Finding the strain along [100] under uniaxial stress that gives TaNbN2 (C2) the wanted density

Which strain along [100] under uniaxial stress gives TaNbN2 (C2) a density of 11.642 g/cm³, within 0.010 g/cm³? Calculations with revTPSS in VASP settle this. We pick the answer from -3.6, -2.4, -1.2 and 0 %, because those are the only settings we can run.

The first run, at -1.2 %, gives 11.556 g/cm³. With the value too low, we turn to -3.6 %, because stretching a crystal usually lowers its density. This run gives 11.713 g/cm³. A straight line through the last two runs reaches the target at about -2.5 %. The nearest available setting is -2.4 %, which gives 11.635 g/cm³. With this result inside the tolerance, the search is complete.